**Which of the single layers meets the ionisation energy requirement**

This memo describes a search among 13 single layers for a crystal whose ionisation energy is 7.607 eV, within 0.100 eV. Each candidate is calculated in turn with HSE06@PBE in GPAW 26.7.0. Before these calculations, the structures were relaxed with rev-vdW-DF2. For each candidate, the band gap has been calculated before. These values are collected in the table below.

\begin{tabular}{lr}
\hline
candidate & band gap (eV) \\
\hline
SnSO4 & 5.61 \\
WMoTe2Se2 & 1.81 \\
WMoBr4O4 & 2.20 \\
GeSnPCl & 1.55 \\
Sb4Te5Se & 0.95 \\
PbBr2 & 3.66 \\
PbBrF & 3.97 \\
InBr & 3.20 \\
BP & 1.38 \\
WTeSe & 1.94 \\
Ge2PBr & 1.73 \\
GePbO2 & 3.27 \\
CdPbBr4 & 3.81 \\
\hline
\end{tabular}

The selection is guided by a trend seen in earlier results for single layers: a larger band gap mostly comes with a higher ionisation energy.

A first calculation for Ge2PBr gives an ionisation energy of 5.728 eV. The result is below the target. We therefore move to a crystal with a larger band gap, namely PbBr2 (3.66 eV), which gives 7.615 eV. This is the crystal the search was looking for.